**Solution: the pressure needed for a given effective electron mass of Si3Ge2SnN8 (Pm)**

Problem: find the pressure for which the effective electron mass of Si3Ge2SnN8 (Pm) is 0.488 mₑ, within 0.005 mₑ. Method: calculations with LDA, carried out in CP2K 2026.2. Before these calculations, the structures had been relaxed with r2SCAN. Calculations can only be carried out at the following settings: 0, 5, 10 and 15 GPa.

We start at 0 GPa. The result is 0.392 mₑ.
Next comes 10 GPa, which gives 0.457 mₑ. It is chosen because the first run, made at the extreme setting, gave a value that was too low, so only settings on the opposite side are left to try.
From a straight line through the two latest points, the target should be near 14.8 GPa. At 15 GPa, the nearest possible setting, we get 0.491 mₑ.
No more runs are needed, since this result is within the tolerance of the target.